### BaAgBi (P6_3/mmc): pressure for a specified lattice parameter c

For BaAgBi (P6_3/mmc), the pressure giving a lattice parameter c of 9.31 Å, within 0.02 Å, is located through r2SCAN calculations in VASP 6.6.1. The answer must come from runs at 0, 0.5, 1 and 1.5 GPa, since these are the only settings that can be computed.

At 0 GPa, the result is 9.34 Å. The current value is too high, and pressure usually shortens the lattice parameters. The search therefore moves to 1 GPa. The result there is 9.19 Å.

The target lies between the results at 0 GPa and 1 GPa. The next run, at 0.5 GPa, gives 9.26 Å. Look at 0 GPa and 0.5 GPa. No other setting lies between them. The target of 9.31 Å falls between their results. But both results miss the tolerance. So the search ends with 0 GPa as the closest, at 9.34 Å. Drawing a straight line between the two results gives about 0.19 GPa.